# Finding the biaxial strain in the (110) plane for a set refractive index at 193 nm in CdGeP2 (I-42d)

This entry finds the biaxial strain in the (110) plane at which the refractive index at 193 nm of CdGeP2 (I-42d) reaches 1.39, within 0.01. Calculations with PBEsol in VASP supply each value. Runs are possible at 0, +0.8, +1.6 and +2.4 % only.

Starting at +2.4 %, the calculation gives 1.26.

The first result, from a setting at the end of the range, lies below the target. The remaining settings all lie on one side, and the search picks +0.8 % from them. This run returns 1.35.

The last two runs, joined by a straight line, point to about +0.09 %. The search takes 0 %, the nearest available, and obtains 1.39.

This meets the target of 1.39 within the tolerance, so no further run follows.